## Finding the biaxial strain in the (001) plane that gives YTaO4 (P2_1) a chosen effective hole mass

At which biaxial strain in the (001) plane does the effective hole mass of YTaO4 (P2_1) come to 1.743 mₑ, within 0.010 mₑ? We determine this with revPBE in SIESTA. For the structures, we rely on a prior relaxation with PBEsol. Only the settings -2, -1, 0 and +1 % are open to calculation.

We start at −1 % and obtain 1.786 mₑ. This lies above the target, and a single run does not show which way to go, so we make a second run at +1 %, which gives 2.027 mₑ. The direction is wrong. At −2 %, on the opposite side, the result is 1.742 mₑ. This is close enough to the target of 1.743 mₑ, which ends the search after three runs.